Calculations with PBE in SIESTA are used to answer one question: at which biaxial strain in the (110) plane does TiAg (P4/nmm) reach a volume per atom of 17.774 Å³, within 0.010 Å³? Not every setting can be computed. The runs are limited to -0.8, 0, +0.8 and +1.6 %.

We start at 0 %. The result is 17.601 Å³. Here the result is too low. Since stretching a crystal usually gives it more volume, we can tell where to look rather than guess. The next run uses +0.8 %, and it yields 17.688 Å³. From the last two points, a straight line predicts the target at roughly +1.59 %. At +1.6 %, the nearest available setting, we get 17.768 Å³. The result lies within the tolerance, so no further runs are needed.